Here we search for the biaxial strain in the (001) plane at which the band gap of KMgF3 (cubic perovskite) equals 9.43 eV to within 0.02 eV, using HSE06@PBE in GPAW. All calculations start from structures relaxed with PBEsol. The settings we can compute are limited to -1.6, -0.8, 0, +0.8 and +1.6 %.

To begin with, we calculate at 0 % and get 9.53 eV. This is above the target, and one point is not enough to show which way to move. A second run at +0.8 % gives 9.44 eV. This is close enough to the target of 9.43 eV, and the search ends after two runs.